## Search over pressure for a target lattice parameter a in SiPbN2F2 (Cmmm)

Sought here is the pressure that gives SiPbN2F2 (Cmmm) a lattice parameter a of 6.231 Å within 0.006 Å. The values come from PBEsol in VASP 6.6.1. Runs are possible only at 0, 2.5, 5 and 7.5 GPa.

The search begins at 7.5 GPa, with a result of 6.185 Å.

The value so far is too low. Since pressure usually shortens the lattice parameters, the next run moves to 5 GPa, which gives 6.212 Å.

A straight line through the last two runs reaches the target at about 3.2 GPa. The nearest available setting, 2.5 GPa, gives 6.242 Å.

Between 2.5 GPa and 5 GPa lies the target, 6.231 Å, but neither of these neighbouring settings comes within the tolerance. 2.5 GPa gives the closest result, 6.242 Å. Interpolating linearly between the two results gives an estimate of about 3.4 GPa.